At which share of Ge replaced by C does the volume per atom of GeSn (zinc blende) come to 28.22 Å³, within 0.60 Å³? This is determined by calculations with PET-OMAD-S in UPET. Runs can only be made at the following settings: 0, 25, 50, 75 and 100 %.

Run 1 at 50 %: 21.63 Å³.

This is too low, and the direction is not yet known. A second run at 0 % gives 28.51 Å³.

This is within tolerance of the target, and the search ends.